At which pressure does the maximum zone-centre phonon frequency without LO shift of GaIn3Se2S2 (P3m1) reach 306.3 cm⁻¹, within 3.0 cm⁻¹? Answered by PBE+D3(BJ) calculations in the unnamed code. Settings other than 0, 1.5, 3 and 6 GPa cannot be run.

The first setting, 1.5 GPa, gives 290.9 cm⁻¹. Too low, and the direction is not yet known, so a second run at 3 GPa: 298.4 cm⁻¹. The last two points, joined by a straight line, give about 4.6 GPa. Closest available is 6 GPa, giving 312.3 cm⁻¹. No setting meets the target. The target of 306.3 cm⁻¹ lies between the results for 3 GPa and 6 GPa, but neither is within tolerance. Closest is 6 GPa, with 312.3 cm⁻¹. A straight line between the two results reaches the target at about 4.7 GPa.

The runs are collected in the table below, earliest first.

```json
[
  {"pressure (GPa)": 1.5, "max. phonon at Γ, no LO shift (cm⁻¹)": 290.9},
  {"pressure (GPa)": 3, "max. phonon at Γ, no LO shift (cm⁻¹)": 298.4},
  {"pressure (GPa)": 6, "max. phonon at Γ, no LO shift (cm⁻¹)": 312.3}
]
```